The aim is the pressure that brings the lattice parameter b of Ag4Bi (Ccce) to 15.266 Å within 0.009 Å. The calculations use PBE in VASP 6.6.1. Calculations are available only at 0, 0.5, 1 and 1.5 GPa.

The first run, at 1 GPa, gives 15.293 Å. The value so far is too high. Since pressure usually shortens the lattice parameters, the next run used 1.5 GPa, which gave 15.247 Å. The search ends unsuccessfully: 1 GPa and 1.5 GPa are neighbours whose results enclose 15.266 Å, yet both miss the tolerance. Interpolating linearly gives about 1.29 GPa. Of the two, 1.5 GPa is closer, at 15.247 Å.